Crystals of three elements: screening for a target minimum direct gap

Among 12 crystals of three elements, a crystal with a minimum direct gap of 0.942 eV is sought, within a tolerance of 0.070 eV. Each candidate is calculated in turn, with LDA in Quantum ESPRESSO. The structures used here are those obtained from a relaxation with rev-vdW-DF2.

The following table gives the known mean atomic mass of each candidate.

\begin{tabular}{lrr}
\hline
candidate & structure & mean atomic mass (u) \\
\hline
Al3B5N8 & Imm2 & 15.44 \\
MgPb3O4 & I4mm & 88.74 \\
MgGe2O3 & P4mm & 36.26 \\
W3MoTe8 & Imm2 & 139.02 \\
SrGeCl4 & P4/nmm & 50.34 \\
W3MoSe8 & P-6m2 & 106.60 \\
InB7N8 & Cmm2 & 18.91 \\
WMo3Te8 & P-6m2 & 124.37 \\
Ge4Se3S & Pmc2\_1 & 69.94 \\
Pb3SeO6 & P2\_1/m & 79.66 \\
AlB2N3 & Cmcm & 15.10 \\
ZrSnCl6 & P-31m & 52.83 \\
\hline
\end{tabular}

The choice is guided by a trend seen in earlier results for crystals of three elements: where the mean atomic mass is higher, the minimum direct gap is mostly smaller.

Starting with MgPb3O4, the result was 2.201 eV. The result exceeds the target. The next candidate is therefore W3MoTe8, whose mean atomic mass is higher at 139.02 u. Its result was 0.899 eV. This identifies the crystal in question, and no further candidates were examined.